Which of 10 crystals that contain indium has a maximum zone-centre phonon frequency without LO shift of 187.87 cm⁻¹ within 20.00 cm⁻¹? Maximum zone-centre phonon frequency without LO shift is calculated one candidate at a time with MACE-MPA-0 in MACE.

Earlier calculations give the mean nearest-neighbour distance of each candidate:

| candidate | structure | mean nearest-neighbour distance (Å) |
|---|---|---|
| InFe3Rh4 | Pmmm | 2.608 |
| In2Cu3Au | P-6m2 | 2.633 |
| AlGa3InSb5 | Imm2 | 2.705 |
| Ga2In2GeO8 | C2/m | 1.902 |
| InFeCo2 | P4/mmm | 2.539 |
| In2CdGeSb4 | I-42m | 2.751 |
| In4Sb2AsP | Cm | 2.676 |
| LiInTl2Cl6 | P-3m1 | 2.703 |
| ZnIn4CdO8 | F-43m | 2.155 |
| InAuO | P4_222 | 2.144 |

In earlier results for crystals that contain indium, mean nearest-neighbour distances and maximum zone-centre phonon frequencies without LO shift mostly move in opposite directions: a larger mean nearest-neighbour distance usually means a lower maximum zone-centre phonon frequency without LO shift. This guides the choice.

Candidate 1 is Ga2In2GeO8, with a maximum zone-centre phonon frequency without LO shift of 731.28 cm⁻¹.

The value is above the target, so the next candidate has a larger mean nearest-neighbour distance. This is In2CdGeSb4 (2.751 Å), which gives 192.67 cm⁻¹.

Match found after two runs: this crystal meets 187.87 cm⁻¹ within tolerance.